The task is to find the strain along [100] under uniaxial stress that brings the maximum zone-centre phonon frequency without LO shift of TiGeO4 (P2_1/c) to 799.4 cm⁻¹ within 0.7 cm⁻¹. I use PBEsol in VASP 6.6.1 for each run. Only the following settings can be computed: -4.5, -3, -1.5 and 0 %.

At −4.5 % I obtain 808.0 cm⁻¹. Starting from the extreme setting gave a value that is too high, so I move inward to −3 %. The result is 804.6 cm⁻¹. The result improved but is not there yet, so I continue in the same direction to −1.5 %, finding 799.5 cm⁻¹. That is within tolerance: −1.5 % gives 799.5 cm⁻¹. I made three runs to get here.